Which of the crystals of four elements has the wanted elastic constant C11

Among 10 crystals of four elements, we look for an elastic constant C11 of 153 GPa with a tolerance of 10 GPa. The elastic constant C11 of each candidate is calculated with PBEsol in VASP 6.6.1, one at a time. Before choosing, we collect what is already known. Earlier calculations provide the formation energy for each candidate:

```
candidate,formation energy (eV/atom)
Zr2Si3GeN8 (R3m),-0.94
Li2TaPO6 (R3),-2.44
MgCd2SeS2 (P3m1),-0.84
Sc3Zn2GaO8 (R-3m),-2.70
Al3GaInP5 (R3m),-0.45
TaAlCoCu (P4mm),-0.27
Hf2SiGeO8 (I-4m2),-3.01
YScAl2N4 (P-42m),-1.40
K2Be2SbAs (P-6m2),-0.26
ScInCu2O4 (R-3m),-1.81
```

Among crystals of four elements, a higher formation energy mostly goes with a lower elastic constant C11, as earlier results show. We use this to choose among the candidates. Starting with Zr2Si3GeN8, we obtain 370 GPa. The result is above the target. The next choice is a crystal with a higher formation energy: K2Be2SbAs, at -0.26 eV/atom. It gives 108 GPa. From the last two results, a straight line points to a formation energy near -0.38 eV/atom. Al3GaInP5 is nearest among those left, with -0.45 eV/atom, and gives 147 GPa. No further crystals need to be checked, because this result is within the tolerance. This crystal is the one that was looked for.